## Progress on adjusting pressure to bring the change in volume per atom of ZnPbTe2 (R-3m) to a target value

For ZnPbTe2 (R-3m), the task is to tune the pressure until the change in volume per atom is −6.222 %, within 0.200 %. Each setting is calculated with PBEsol in GPAW. The available settings are 1, 2, 3 and 4 GPa, and any answer must come from this list.

At 1 GPa, the starting point, the result is −1.796 %. The first run already used the setting at the end of the range, and its value came out too high. Only settings on one side remain, so the next run used 3 GPa, which gave −4.919 %. Taking a straight line through the last two runs, we expect the target near 3.8 GPa. The run at 4 GPa, the nearest setting available, gives −6.309 %. This lies close enough to the target value of −6.222 %, so no further runs are needed.

The runs described so far are summarised below, in the order in which we made them.

```
pressure (GPa),change in volume (%)
1,-1.796
3,-4.919
4,-6.309
```